At which strain along [010] under uniaxial stress does Si8GeC7 (Pm) have a transverse strain of -0.144 %, within 0.030 %? The calculations below, done with PET-OMAD-S in UPET 0.3.1, answer this. The available settings for runs are -1.5, -0.75, +0.75 and +1.5 %, and no others.

The first run, at -1.5 %, gives 0.252 %.

The value so far is too high. Since a crystal that is stretched in one direction usually shrinks across it, the next run was +0.75 %, which gave -0.129 %.

That is close enough to -0.144 %, so no further runs are needed.